### Finding the biaxial strain in its plane at which CrClO (single layer) reaches a target electron affinity

We want to know at which biaxial strain in its plane the electron affinity of CrClO (single layer) comes to 4.90 eV, allowing 0.01 eV either way. PBEsol calculations in VASP will tell us. The settings you can choose from are 0, +0.8, +1.6 and +2.4 %, and nothing in between can be run.

We start at +1.6 % and get 5.03 eV. This value is above the target. With only one point, the direction is not yet clear, so we try +0.8 % next and get 4.96 eV. From a straight line through the last two points, the target should lie near +0.11 %. The closest setting we can use is 0 %, and there the result is 4.90 eV. This lies within the tolerance of the target, so no further runs are needed.

For reference, the following table collects every run from this section in the order they were done.

```
strain (%),electron affinity (eV)
1.6,5.03
0.8,4.96
0,4.90
```